Tuning the in-plane stress of TaAs (I4_1md) by biaxial strain in the (110) plane

Using VASP with r2SCAN, we searched for the biaxial strain in the (110) plane that brought the in-plane stress of TaAs (I4_1md) to -15.366 GPa, within a tolerance of 1.000 GPa. Only the settings -3, -1.5, +1.5 and +3 % were available for the calculations.

The first run, at -1.5 %, gave -6.892 GPa.

Because more stretching needs more tensile stress and the last result was too high, the search proceeded to -3 %. This run gave -14.865 GPa. This value fell within the tolerance, so the search was concluded after two runs.